The biaxial strain in the (0001) plane is varied until the volume per atom of HfSe2 (CdI2 type) comes to 23.6 Å³, within 0.1 Å³. The runs use PBE+D3(BJ) in VASP. The available settings are -4.5, -3, -1.5 and 0 %, and no others can be run.

The search starts at 0 %. The result is 24.2 Å³. The current result is too high, and stretching a crystal usually gives it more volume. The search therefore continues with -1.5 %, which gives 23.6 Å³. That lies within the tolerance around the target of 23.6 Å³. The search stops here.